This entry tracks a search over strain along [0001] under uniaxial stress for InB2N3 (P3m1). The target is a band gap of 1.0 eV within 0.1 eV, and each run uses HSEsol in the unnamed plane-wave code. No relaxation was part of these runs. The structures had already been relaxed with PBEsol. Available settings for the runs: -3.6, -2.4, -1.2 and 0 %, and no others.

First run at −2.4 %: 1.3 eV.

The value lies above the target. Since one run cannot tell which direction helps, a second is made at −3.6 %, with 1.5 eV.

That step went the wrong way, so the next run is on the other side, at 0 %. It gives 0.6 eV.

Drawing a straight line through the two latest results puts the target at about −1.6 %, so −1.2 % is used as the nearest available setting. Result: 1.0 eV.

That is within tolerance, so the search stops here.

The table below collects every run so far, in order of execution.

```
strain (%),band gap (eV)
-2.4,1.3
-3.6,1.5
0,0.6
-1.2,1.0
```